To find which of 11 films with (10-10) faces reaches an electron affinity of 4.5 eV to within 0.1 eV, candidates were calculated in turn using PBE as implemented in Quantum ESPRESSO 7.5. For each candidate, the band gap had already been calculated. These values are as follows.

```
candidate	crystal structure	film	band gap (eV)
InN(10-10)	wurtzite	9.3 Å	0.344
In2SbAs(10-10)	–	8 Å, Sb at the surface	0.273
Li3Al2GaO6(10-10)	P31m	4.6 Å	2.271
Al5GaN6(10-10)	P31m	14.1 Å	2.896
Cd3Te2S(10-10)	–	12 Å, S at the surface	0.948
SiC(10-10)	P6_3mc	10.7 Å, H-capped	2.579
ScInN2(10-10)	R-3m	3.8 Å	0.436
SiO2(10-10)	R32	4.6 Å	3.679
Si5PbC6(10-10)	P31m	4.8 Å	0.152
Lu2Sc4Al3N9(10-10)	–	8 Å, Lu at the surface	0.496
AlN(10-10)	wurtzite	13.6 Å	2.686
```

Among films with (10-10) faces, a larger band gap has in earlier results mostly gone with a smaller electron affinity, which served as a guide in choosing the next candidate.

A calculation for Li3Al2GaO6(10-10), the first candidate, yields 3.7 eV.

The value being too low, the search turns to Cd3Te2S(10-10), which has a smaller band gap (0.948 eV). Its calculated value is 4.6 eV.

This crystal is therefore the one that was sought, and the search ended there.